Locating a crystal with a chosen bulk modulus among crystals that contain silver

The question here is which of 11 crystals that contain silver has a bulk modulus of 133.1 GPa to within 6.0 GPa. We calculate the bulk modulus candidate by candidate with r2SCAN, using the unnamed plane-wave code. For reference, the table below lists the formation energy of each candidate, taken from earlier calculations.

```
candidate	formation energy (eV/atom)
LiAg7 (Fm-3m)	-0.0567
NiCuAgSn (F-43m)	0.0531
BaSrAgSbO6 (I-4)	-1.9039
AgMo3 (P4/mmm)	0.4709
AlCu2AgTe4 (I-42m)	-0.2233
AgInTe2 (I-42d)	-0.3748
Ag4Br3Cl (P-43m)	-0.5338
CuAgIrRu (P4mm)	0.1620
Cu3AgSO (R3m)	-0.3099
TaAgPtRu (F-43m)	-0.1841
Ag7AuSn (Imm2)	-0.0093
```

Earlier results for crystals that contain silver show that those with a higher formation energy mostly have a higher bulk modulus, and we use this to guide the choice among them.

The first candidate is Ag7AuSn, with a bulk modulus of 100.9 GPa.

The value lies below the target, so we move to CuAgIrRu, whose higher formation energy of 0.1620 eV/atom should help. It gives 199.8 GPa.

The last two results, joined by a straight line, suggest a formation energy of about 0.0465 eV/atom. Among the remaining crystals, NiCuAgSn with 0.0531 eV/atom is closest. Its result is 131.9 GPa.

This meets the target of 133.1 GPa within the tolerance, so the search ends with this crystal.